Which of the crystals that contain boron has the mean nearest-neighbour distance we are after?

Here the goal is a mean nearest-neighbour distance of 2.22 Å, to within 0.02 Å, and the candidates are 17 crystals that contain boron. Using r2SCAN in the unnamed plane-wave code, we calculate them one at a time.

What we already know is the mean atomic mass of each crystal:

| candidate | structure | mean atomic mass (u) |
|---|---|---|
| ScRh3B | Pm-3m | 72.90 |
| MgB2 | P6/mmm | 15.31 |
| La2B3C | Amm2 | 53.71 |
| CoMo3B3 | Cmcm | 54.17 |
| YAl3B2N6 | P3m1 | 22.96 |
| NiPdB | P4/mbm | 58.64 |
| InB2SbP2 | P3m1 | 53.36 |
| GaB5Sb2As4 | Cm | 55.58 |
| Nb3BC | Pmc2_1 | 60.31 |
| BaAlBO3F2 | P-62c | 32.64 |
| GaIn2B5N8 | Pm | 29.09 |
| ZrB2 | P6/mmm | 37.61 |
| InBN2 | Cm | 38.41 |
| AlGaInB5N8 | Pm | 23.60 |
| Ag2B | Pnnm | 75.52 |
| LuAlB4 | Cmmm | 40.87 |
| In2BSb2As | Imm2 | 93.15 |

For crystals that contain boron, earlier results show that mean atomic mass and mean nearest-neighbour distance tend to rise together: a higher mean atomic mass mostly means a larger mean nearest-neighbour distance. We use this to pick the next candidate. Our first calculation, for GaIn2B5N8, gives 1.61 Å. The value lies below the target. A crystal with a higher mean atomic mass should help, so Ag2B (75.52 u) is next, giving 2.23 Å. This crystal fits the target of 2.22 Å, and the search ends here.